## On the strain along [100] under uniaxial stress required for a given mean nearest-neighbour distance in Ta3NbC4 (I4/mmm)

The question addressed here is what strain along [100] under uniaxial stress gives Ta3NbC4 (I4/mmm) a mean nearest-neighbour distance of 2.202 Å, allowing a deviation of 0.002 Å. It is answered by calculations with PBEsol in GPAW 26.7.0. The setting may take the values -2.25, -1.5, -0.75 and 0 % and no others.

Starting at 0 %, the calculation returns 2.218 Å. So far the value is too high. It is known that stretching a crystal usually moves its atoms apart. The search therefore continues with -1.5 %, and the result is 2.187 Å. A straight line through the last two runs reaches the target at about -0.77 %. The nearest available setting, -0.75 %, gives 2.203 Å. This result is close enough to the target, within the stated tolerance, and the search ends at this point.